Finding the biaxial strain in the (001) plane that gives KNaTa2O6 (Amm2) a target minimum direct gap

Using GPAW at the LDA level, we searched for the biaxial strain in the (001) plane giving KNaTa2O6 (Amm2) a minimum direct gap of 2.100 eV, within 0.008 eV. All structures were relaxed with PBEsol before these calculations. We can carry out calculations at 0, +1.5, +3 and +4.5 %, and at no other settings.

The run at 0 % comes out at 2.272 eV. Starting from an extreme setting gave a value above the target. That leaves only the settings on one side, and +3 % comes next, at 2.161 eV. Drawing a straight line through the last two results suggests about +4.6 %. The nearest setting we can use is +4.5 %, giving 2.104 eV. This is close enough to 2.100 eV, and the search ends after three runs.